Among 10 films that contain cadmium, the aim was to find one whose electron affinity is 3.638 eV, give or take 0.040 eV. Each candidate was calculated in turn with WC, using Quantum ESPRESSO 7.5. I should mention that the crystal structures were relaxed beforehand with r2SCAN, not with the method used here.

Earlier calculations already give us the band gap for every candidate, listed here:

| candidate | crystal structure | film | band gap (eV) |
|---|---|---|---|
| CdSnP2(110) | I-42d | 8.3 Å | 0.904 |
| Cd2HgTe2S(010) | Imm2 | 8.9 Å | 0.875 |
| ZnCdTe2(11-20) | P3m1 | 8.8 Å | 1.748 |
| MgCdS2(11-20) | P3m1 | 8.2 Å | 2.425 |
| CdCN2(10-10) | R-3m | 6.1 Å | 0.603 |
| CdS(10-10) | NiAs type | 13.2 Å | 0.521 |
| ZnCdHgTe3(11-20) | P3m1 | 9.0 Å | 1.152 |
| Cd2HgS3(11-20) | P3m1 | 8.3 Å | 1.232 |
| CdGeP2(110) | I-42d | 8.1 Å | 0.913 |
| CdPb2S3(100) | Immm | 8.0 Å | 1.279 |

I chose candidates with one trend in mind: in earlier results for films that contain cadmium, those with a larger band gap tend to have a smaller electron affinity.

CdS(10-10) was calculated first and gave an electron affinity of 5.240 eV.

Being above the target, this pointed towards a larger band gap, so I took ZnCdTe2(11-20) next, with a band gap of 1.748 eV, and got 3.638 eV.

So this is the crystal in question, and the search ended after two runs.